This search targets a strain normal to the plane of -1.30 % (within 0.20 %) for Ga2AsP (P-4m2), varying the biaxial strain in the (001) plane. All runs use WC in GPAW 26.7.0. Runs can be performed at -2, -1, +1 and +2 %, but not at any intermediate setting.

A first run at +2 % gives -1.92 %. So far the value is too low. We know that a crystal that is stretched in a plane usually gets thinner across it, so the search continues with -1 % and obtains 0.94 %. A straight line through the last two runs reaches the target at about +1.3 %. The nearest available setting, +1 %, gives -0.95 %. The target of -1.30 % lies between the results for +1 % and +2 %, which are neighbouring settings, but neither is within the tolerance. The closest is +1 %, with -0.95 %. A straight line between the two results reaches the target at about +1.4 %.